**Selection of films with (100) faces that contain gold by surface energy**

The question was which of 13 films with (100) faces that contain gold had a surface energy of 1.071 J/m², within 0.030 J/m². It was answered by EAM calculations in LAMMPS 22 Jul 2025, one candidate after another. The table below lists the mean nearest-neighbour distance of the candidates, taken from earlier calculations.

| candidate | crystal structure | film | mean nearest-neighbour distance (Å) |
|---|---|---|---|
| Au(100) | I4/mmm | 15.2 Å | 2.746 |
| AgAu5(100) | C2/m | 7.2 Å | 2.808 |
| CuAu2Pt3(100) | C2/m | 8.5 Å | 2.638 |
| Cu5Au2(100) | C2/m | 13.1 Å | 2.524 |
| CuAu(100) | Pmmn | 7.0 Å | 2.564 |
| TiAu3(100) | I4/mmm | 6.4 Å | 2.819 |
| TiAu4(100) | I4/m | 12.9 Å | 2.809 |
| Ag8Au(100) | I4/mmm | 17.2 Å | 2.839 |
| Zr4CoAu(100) | I422 | 6.7 Å | 2.761 |
| AuPd(100) | P4/nmm | 8.6 Å | 2.698 |
| Au3Pd2(100) | C2/m | 12.1 Å | 2.739 |
| Ni2Au(100) | C2/m | 13.1 Å | 2.539 |
| Au5Pt(100) | C2/m | 7.1 Å | 2.791 |

Among films with (100) faces that contain gold, a larger mean nearest-neighbour distance mostly went with a lower surface energy in earlier results, and the search made use of this.

Au(100) was taken as the first candidate. Its surface energy was 1.495 J/m².

Since the value was too high, Ag8Au(100) was calculated next, as its mean nearest-neighbour distance of 2.839 Å was larger. The result was 1.054 J/m².

The value was within the tolerance, so this crystal was taken as the result of the search.